The goal here is to find, among 11 crystals of four elements, one with a volume per atom of 13.998 Å³, within 0.900 Å³. Candidates were calculated one after another with CHGNet 0.3.0+D3(BJ) in the chgnet package. The table below gives the mean atomic mass of each candidate, which is known beforehand.

| candidate | structure | mean atomic mass (u) |
|---|---|---|
| WMoSe2S2 | P-6m2 | 84 |
| Ba2ZrTiO6 | P4/mmm | 51 |
| ZrHf2TiO8 | I-4 | 52 |
| Cs2InAuBr6 | Fm-3m | 106 |
| WMoSe3S | P3m1 | 91 |
| Cs4HBr2F | Cmmm | 89 |
| W2Mo2Se3S5 | P3m1 | 80 |
| Ba2TiSnO6 | P4/mmm | 54 |
| YSc3In2N6 | C2/m | 45 |
| ZrPtSe2S2 | C2/m | 85 |
| ZrHfSiO6 | P2 | 44 |

Earlier results for crystals of four elements show that those with a higher mean atomic mass mostly have a larger volume per atom. This guides the choice of the next candidate.

The search begins with ZrHf2TiO8, which gives 10.961 Å³. Below the target, so the search turns to a higher mean atomic mass. For Ba2TiSnO6, with a mean atomic mass of 54 u, the result is 13.670 Å³. So this is the crystal we were after, and no further candidates need checking.